## Determining the biaxial strain in the (001) plane that yields a target density in MgTe3 (P-42_1m)

The question considered here is which biaxial strain in the (001) plane brings the density of MgTe3 (P-42_1m) to 5.207 g/cm³, to within 0.007 g/cm³. It is answered by calculations in the unnamed code with PBEsol. Runs were possible at -3, -2, -1 and 0 % only, and the discussion below is confined to these settings.

The search begins at 0 %, where the result is 5.157 g/cm³. At -2 %, the calculation gives 5.259 g/cm³. This setting was selected because the preceding value was too low and because stretching a crystal usually lowers its density. Linear estimation from the two latest runs suggests a setting of about -1.0 %. The nearest available choice, -1 %, is calculated next and yields 5.212 g/cm³. The result agrees with the target of 5.207 g/cm³ to within the tolerance, so no further runs are required.